In this exercise we search among 12 crystals that contain iron for one whose Debye temperature is 467.4 K within 9.0 K. Each candidate is calculated in turn with PET-OMat-S in UPET 0.3.1. The volume per atom of every candidate is already known from earlier calculations, and the values are collected in the following table.

| candidate | structure | volume per atom (Å³) |
|---|---|---|
| Fe2Ni | antifluorite | 13.508 |
| LuFeNiO4 | R3m | 12.304 |
| FePtSiGe | P2_1 | 13.834 |
| FeNi4Pd2 | C2/m | 12.118 |
| Fe3Ni2Pt | P4/mmm | 12.212 |
| Fe2Co3Ni3 | P-4m2 | 10.994 |
| Fe2NiPt | Cmmm | 12.717 |
| Mn2Fe2N | Cmmm | 10.345 |
| Ba2FeTeO6 | Fm-3m | 14.243 |
| TaV4FeO12 | Cmmm | 10.696 |
| Fe2Co3Pd3 | P4mm | 12.895 |
| ZnFeTe2 | P-3m1 | 20.200 |

For crystals that contain iron, earlier results indicate that volume per atom and Debye temperature mostly run against each other. A larger volume per atom tends to mean a smaller value of Debye temperature, and we let this steer the search.

First we calculate FeNi4Pd2 and obtain a Debye temperature of 404.2 K.

The value lies below the target, so the next candidate should have a smaller volume per atom. We take Fe2Co3Ni3, with 10.994 Å³, and obtain 470.4 K.

This is the crystal we were looking for, and it took two runs to find it.